## Which biaxial strain in the (0001) plane gives TaNb4P5 (P-6m2) the in-plane stress I want

At which biaxial strain in the (0001) plane does the in-plane stress of TaNb4P5 (P-6m2) reach 3.687 GPa, within 0.500 GPa? I answered this with PBEsol calculations in GPAW 26.7.0. The only settings available for runs are -2, -1, +1 and +2 %.

I started at +1 %, which gives 2.436 GPa.

The result so far is too low. Since more stretching needs more tensile stress, I moved to +2 %, which gives 5.027 GPa.

No available setting hits the target. The results for +1 % and +2 % bracket 3.687 GPa, yet both miss the tolerance. I note +1 % as the closest, at 2.436 GPa, and a linear interpolation puts the target at roughly +1.5 %.